For AlIn4P5 (R3m), we look for the biaxial strain in the (10-10) plane that gives a minimum direct gap of 0.436 eV, to within 0.020 eV. Each run is a PBE calculation in VASP. The choice is restricted to -2.4, -1.2, 0, +1.2 and +2.4 %, since these are the only settings at which a run can be made.

The first run, at +1.2 %, gives 0.606 eV. This is too high, and a single run does not tell us which way to go. A second run at +2.4 % gives 0.434 eV. This result lies within the tolerance, which completes the search. Between the runs, interpolation gives about +2.39 % as the setting for exactly 0.436 eV.